The strain along [100] under uniaxial stress at which the maximum atomic spin moment of FeCo2Sn3 (Cmmm) attains 1.431 μB, within 0.005 μB, was located by means of PBE calculations in FLEUR. The crystal structures used in these calculations had previously been relaxed with PBEsol. Runs are available at -1, -0.5, 0, +0.5 and +1 % and at no other settings.

The first run was performed at 0 % and gave 1.458 μB.

The result lies above the target. To establish the trend, a second point was calculated at -1 %, giving 1.410 μB.

A straight line through the last two points reaches the target at about -0.56 %. The nearest available setting is -0.5 %, which gave 1.434 μB.

The result is within the tolerance, and no further runs were needed. In total the search took three runs.